# Band gap of C (diamond) as a function of shear strain between [110] and [001]

We look for the shear strain between [110] and [001] at which C (diamond) has a band gap of 4.23 eV. A deviation of up to 0.01 eV is accepted. Each run is an r2SCAN calculation with VASP. Runs are only possible at 0, +1.8, +3.6 and +5.4 %.

Starting point: 0 %. This gives 4.33 eV.

Run one sat at the edge of the available settings. The value it gave was too high. So the search can only move one way from here. Next up is +3.6 %, which gives 4.23 eV. This matches 4.23 eV within the tolerance. No further runs are needed.